## A screen of crystals that contain mercury for a chosen heat capacity at 300 K

Using PET-OMAD-S in UPET, we calculate the heat capacity at 300 K of 10 crystals that contain mercury one by one until a value of 25.61 J/(K·mol of atoms), within 0.10 J/(K·mol of atoms), is found. For all candidates, the mean atomic mass is known in advance, as given in the following table.

```
candidate           mean atomic mass (u)
MgHg (CsCl type)                   112.4
Cu2HgSiSe4 (I-42m)                  84.0
CdHgS2 (R3m)                        94.3
SrHgO2 (R-3m)                       80.1
SrHg (CsCl type)                   144.1
CaHg (CsCl type)                   120.3
K2HgO2 (I4/mmm)                     62.2
BaHg (CsCl type)                   169.0
Cs2HgO2 (I4/mmm)                    99.7
HgZnTe2 (P-4m2)                    130.3
```

Earlier results for crystals that contain mercury show that those with a higher mean atomic mass mostly have a higher heat capacity at 300 K. This tendency guides the choice among the candidates.

For CdHgS2, the first candidate, the heat capacity at 300 K comes out as 23.38 J/(K·mol of atoms). The result lies below the target. Moving to a higher mean atomic mass, we calculate HgZnTe2 (mean atomic mass 130.3 u) and find 24.45 J/(K·mol of atoms). Since the result is too low, the next candidate should have a higher mean atomic mass. We choose BaHg, with 169.0 u, and obtain 25.66 J/(K·mol of atoms). With this result, the crystal sought has been found, after three runs in total.